This section finds, by PBEsol calculations in SIESTA 5.4.2, the share of Co replaced by Cu at which the net spin moment per atom of Co2NiRh (Pmm2) comes within 0.04 μB of 0.81 μB. Lattice parameters and atomic positions come from an earlier relaxation with PBE. Calculations are available only at 0, 25, 50 and 75 %.

Run 1: 25 %, result 1.04 μB. Too high, and with a single point the direction is undetermined. A second run at 50 % yields 0.83 μB. This is within the tolerance of the target, and the search ends.